Using PBEsol in Quantum ESPRESSO, we calculate the bulk modulus of Ca (fcc) at several values of the share of Ca replaced by La until it reaches 25.4 GPa, within 0.4 GPa. Calculations are available only at 0, 50, 75 and 100 %, so the answer has to be chosen from among these settings.

A first calculation at 50 % yields 24.1 GPa. Since the result is too low and a single point gives no direction, a second run at 75 % is needed. It yields 26.3 GPa. Although 25.4 GPa falls between the results for the neighbouring settings 50 % and 75 %, neither of them comes within the tolerance, so the search ends without a match. Of the two, 75 % comes closest with 26.3 GPa, and interpolating linearly between them puts the target near 65 %.